### Crystals with the zinc-blende structure: screening by lattice parameter a

This entry looks for a lattice parameter a of 7.00 Å, to within 0.08 Å, among 12 crystals with the zinc-blende structure, calculating one candidate at a time with PBEsol in the unnamed plane-wave code. Below, each candidate with its mean atomic mass, which is known beforehand.

| candidate | mean atomic mass (u) |
|---|---|
| CdS | 72.23 |
| KF | 29.05 |
| InBi | 161.90 |
| CoO | 37.47 |
| LaN | 76.46 |
| MnS | 43.50 |
| BiSb | 165.37 |
| NaCl | 29.22 |
| BeSe | 43.99 |
| BiB | 109.89 |
| AlSb | 74.37 |
| TlCl | 119.91 |

Earlier results for crystals with the zinc-blende structure show that those with a higher mean atomic mass mostly have a larger lattice parameter a. This guides the choice among the candidates. For CdS, the first candidate, the calculated lattice parameter a is 5.82 Å. Too low. Next is TlCl, which has a higher mean atomic mass (119.91 u), giving 7.03 Å. That matches the target within tolerance, and the search ends with this crystal.